In this part we want to find the pressure at which the Drude plasma energy of Ag (fcc) reaches 9.79 eV, within 0.03 eV. To answer this we ran calculations with r2SCAN in the unnamed code. The calculations could be done at 0, 5, 10, 15 and 20 GPa only.

We started at 0 GPa and got 9.34 eV. The value from the first run, at the extreme setting, was too low. With only one direction left to go, we moved on to 5 GPa. This run gave 9.52 eV. The last step went the right way but not far enough, so we went on to 15 GPa. It gives 9.79 eV. We stopped here, since this result is within the tolerance. In total the search took three runs.